A crystal among crystals that contain yttrium with the target volume per atom

Here is how I searched 10 crystals that contain yttrium for a volume per atom of 13.04 Å³, to within 0.60 Å³. Each candidate was calculated separately with PET-OMat-S in UPET. The table below gives the mean atomic mass of each candidate, known before the search.

```
candidate            mean atomic mass (u)
Y3Cu2 (P6_3/m)                         79
YPd3 (Cu3Au type)                     102
Y2MgAg2Sn (P3m1)                       89
YB12 (Fm-3m)                           17
Y2Sc5InN8 (Cmmm)                       39
NaYBr2Cl2 (R3m)                        57
YGaN2 (I4_1/amd)                       47
Y5Pd2Bi (I4/mcm)                      108
Y2Sc3Al2InN8 (Pmm2)                    37
LiYSe2 (R-3m)                          63
```

Among crystals that contain yttrium, a higher mean atomic mass has mostly gone with a larger volume per atom in earlier results. I let that steer which candidate to try. I started with LiYSe2, whose volume per atom came out at 23.27 Å³. Too high. Next I took YB12, whose mean atomic mass is lower (17 u), and got 8.08 Å³. Following a straight line through the last two results, the target lies at a mean atomic mass of about 32 u. The nearest crystal left is Y2Sc3Al2InN8 (37 u), and its result was 11.87 Å³. As the last result was too low, the search moved to a higher mean atomic mass and took Y2Sc5InN8 (39 u), giving 12.57 Å³. So this one fits, and I did not need to look further.